# Which of the crystals of space group P4mm that contain ruthenium has the wanted volume per atom

We look among 13 crystals of space group P4mm that contain ruthenium for one with a volume per atom of 15.215 Å³, within 0.100 Å³. Each candidate is calculated separately with PBEsol in Quantum ESPRESSO.

The table lists the mean atomic mass of the candidates, which is known in advance.

| candidate | mean atomic mass (u) |
|---|---|
| Ru4BiP | 107 |
| AlNiCuRu | 63 |
| Ti2Ta2NiRu5 | 102 |
| Ru4SbP | 93 |
| CoNi2RuSi8 | 42 |
| TiTaNbRu3 | 104 |
| Ru4AsP | 85 |
| HfTiCuRu | 98 |
| HfTaNbRu3 | 126 |
| Nb2CuRu | 88 |
| Ta2CuRu | 132 |
| Ni3Pt2Ru3 | 109 |
| Al2NiCuRu2 | 63 |

Previous results for crystals of space group P4mm that contain ruthenium indicate that the volume per atom is mostly larger when the mean atomic mass is higher. That helps us choose among the candidates.

The first candidate is Ru4BiP, and its volume per atom comes out as 15.657 Å³.

That is too high, so the next candidate has a lower mean atomic mass: HfTiCuRu, with 98 u. It gives 15.230 Å³.

The calculation for HfTiCuRu gives 15.230 Å³, which meets the target of 15.215 Å³, after two runs.